The task in this exercise is to find the biaxial strain in the (10-10) plane that brings the minimum direct gap of AlGaCu2O4 (P-3m1) to 1.936 eV, to within 0.020 eV, using optB86b-vdW as implemented in VASP. All geometries come from an earlier relaxation with PBEsol. Calculations are available only at the following settings: 0, +1.2, +2.4 and +3.6 %.

The first run, at 0 %, gives 2.244 eV. Here the first result is too high, and it came from an extreme setting. That leaves settings on one side only. Taking +1.2 % next, we obtain 2.090 eV. The linear estimate from the last two runs is about +2.4 %. Taking the nearest setting, +2.4 %, we find 1.940 eV. Since this result is within the tolerance of the target, no further run is needed.